Crystals of three elements: locating a target minimum direct gap

Among 11 crystals of three elements, the one sought has a minimum direct gap of 1.3 eV, allowing 0.1 eV. Its minimum direct gap is obtained candidate by candidate with LDA in Quantum ESPRESSO. The table lists the volume per atom for each candidate, known from earlier calculations.

```
candidate         volume per atom (Å³)
ZrSiO4 (P-4m2)                     9.7
AlIn2P3 (Imm2)                    23.0
GaInP2 (Pmn2_1)                   22.0
In3BN4 (P3m1)                     12.7
Al5InN6 (P-3m1)                    8.8
Al3GaSb4 (Pm)                     28.2
Mg2TiO4 (P4_122)                  10.4
LiBS2 (P3m1)                      14.3
Sc2CdSe4 (I-4)                    27.1
PbClF (P4/nmm)                    19.0
ZrHf3O8 (C2/m)                    12.2
```

Within crystals of three elements, earlier results link a larger volume per atom to a smaller minimum direct gap in most cases, which guides the choice of candidates. For Al3GaSb4, the first candidate, the calculation gives 0.5 eV. With the result too low, AlIn2P3 is chosen for its smaller volume per atom of 23.0 Å³. It returns 1.3 eV. After two runs, AlIn2P3 is found to meet the target with a result of 1.3 eV.